The aim is to find the share of Pb replaced by Si at which PbO2 (rutile) attains a lattice parameter c of 3.3446 Å, to within 0.0400 Å. Calculations with r2SCAN in VASP 6.6.1 provide the answer. We restrict the runs to 0, 25, 50, 75 and 100 %, and no intermediate settings are computed.

We begin at 0 % and obtain 3.4129 Å. With the first run at the edge of the range and its value too high, every remaining candidate lies on one side. The search turns to 50 % and obtains 3.0437 Å. The target lies between the results at 0 % and 50 %, so the next run is at 25 %, between them. It gives 3.2220 Å. Between the adjacent settings 0 % and 25 %, the result passes through 3.3446 Å, but neither setting comes within the tolerance. Of the two, 0 % lies closer, giving 3.4129 Å. Interpolating linearly, the target corresponds to roughly 9 %.